For In2AsP (R3m), the question is which biaxial strain in the (0001) plane gives a volume per atom of 28.619 Å³, to within 0.090 Å³. It is answered with PBE calculations in VASP. No settings other than -1.5, 0, +1.5 and +3 % are available for calculation.

At 0 %, the first result is 28.009 Å³.

+1.5 % is chosen next because the value is too low and stretching a crystal usually gives it more volume. It gives 28.613 Å³. The result is close enough to the target, and no further runs are needed.